# On the choice of biaxial strain in the (001) plane that gives TiSi (Cmmm) a desired volume per atom

We ask what biaxial strain in the (001) plane brings the volume per atom of TiSi (Cmmm) to 14.46 Å³, allowing a deviation of 0.04 Å³. The answer is sought through calculations with optB88-vdW in VASP 6.6.1. The calculations, however, can be carried out only at the settings -4.5, -3, -1.5 and 0 %, and the answer must therefore be sought among these values.

Starting at 0 %, one obtains 14.71 Å³.

It is known that stretching a crystal usually gives it more volume. With the current value too high, this fixes the side on which the search must continue, and the run with -1.5 % returned 14.47 Å³.

The result falls within the tolerance of the target, and the search is complete after two runs.